# A target band gap among crystals of space group Pmc2_1 that contain oxygen

Using Quantum ESPRESSO and PBE, the band gap of 8 crystals of space group Pmc2_1 that contain oxygen is calculated one candidate at a time until a value of 2.05 eV within 0.10 eV is found. The calculations were performed on structures relaxed in advance with PBEsol. For every candidate, the mean atomic mass is available in advance, as listed here.

| candidate | mean atomic mass (u) |
|---|---|
| BaSc2ZrO6 | 41.45 |
| WSnO5 | 54.65 |
| La4Se3SO2 | 85.66 |
| Mg2AgBiO4 | 53.68 |
| BaSc2HfO6 | 50.17 |
| HfTiO4 | 48.39 |
| ZrTiO4 | 33.85 |
| Cd2AgBiO4 | 75.71 |

The choice is guided by earlier results for crystals of space group Pmc2_1 that contain oxygen, in which a higher mean atomic mass mostly came with a smaller band gap.

For HfTiO4, the first candidate, a band gap of 2.81 eV is obtained. A higher mean atomic mass is sought because the last value is too high. The candidate WSnO5 (54.65 u) is taken and gives 2.12 eV. This is the crystal that was looked for. The search is concluded after two runs.